### A search among sheets that contain chromium for a given maximum atomic spin moment

Among 10 sheets that contain chromium, one with a maximum atomic spin moment of 3.174 μB, within 0.030 μB, is sought. Calculations with LDA in CP2K 2026.2 are run one candidate at a time.

For each candidate, earlier calculations provide the mean nearest-neighbour distance. These values are given in the table.

| candidate | form | mean nearest-neighbour distance (Å) |
|---|---|---|
| CrBr3 | 2 layers | 2.46 |
| Cr2I3Br3 | single layer | 2.55 |
| CrBrO | 2 layers | 2.10 |
| Cr3Te4 | single layer | 2.69 |
| Cr2I2Br3Cl | single layer | 2.46 |
| CrI3 | single layer | 2.68 |
| CrSe2 | single layer | 2.44 |
| Cr3Se4 | single layer | 2.48 |
| Cr2Br3Cl3 | single layer | 2.36 |
| CrSiTe3 | single layer | 2.50 |

For sheets that contain chromium, earlier results link the mean nearest-neighbour distance and the maximum atomic spin moment. A larger mean nearest-neighbour distance mostly means a larger maximum atomic spin moment. The choice of candidates follows this rule.

The first candidate is Cr3Se4. Its maximum atomic spin moment comes out at 3.837 μB. Since the value is too high, we move to a smaller mean nearest-neighbour distance. The candidate is CrBrO (2.10 Å), which gives 3.036 μB. This is too low, so the next candidate has a larger mean nearest-neighbour distance: Cr2Br3Cl3, with 2.36 Å. It gives 3.117 μB. The value falls short of the target. CrSe2, whose mean nearest-neighbour distance is larger at 2.44 Å, is calculated next. It gives 2.603 μB. CrSe2 does not follow the rule of thumb. Its result lies further from the target, which shows that the mean nearest-neighbour distance is not all that counts. The search continues. Since the value is too low, we move to a larger mean nearest-neighbour distance. The candidate is CrBr3 (2.46 Å), which gives 3.173 μB. This is the crystal we were looking for. No more candidates are needed.